Search for AlInO3 (cubic perovskite): at what pressure is the density equal to 6.39 g/cm³, within 0.01 g/cm³? Each run is a SevenNet-0 calculation in SevenNet. Runs are available only at 0, 2, 4, 6 and 8 GPa.

Run 1 at 0 GPa gives 6.15 g/cm³. So far the value is too low. The search moves to 4 GPa because pressure raises the density. Result: 6.27 g/cm³.

A linear estimate from the last two runs puts the target at about 8.0 GPa. The next run is at 8 GPa, the nearest setting. Result: 6.39 g/cm³. This meets the target of 6.39 g/cm³. No further runs.